**SiO2 (P6_3/mmc): shear strain between [11-20] and [0001] required for a given effective electron mass**

We look for the shear strain between [11-20] and [0001] at which SiO2 (P6_3/mmc) has an effective electron mass of 2.297 mₑ, within 0.004 mₑ. The runs use PBEsol+D3 in SIESTA. Runs can be carried out at 0, +0.75, +1.5 and +2.25 % and at no other setting.

A first calculation at 0 % returns 2.381 mₑ. The first run used a setting at one end of the range, and its value was too high. Only settings on one side remain, so the next run uses +0.75 %. It gives 2.323 mₑ.

Not yet far enough. Continuing to +1.5 % yields 2.314 mₑ. The linear estimate from the last two runs is about +2.92 %. The next run is at the nearest setting, +2.25 %, and gives 2.295 mₑ. The result lies within the tolerance, and the search stops here, after four runs.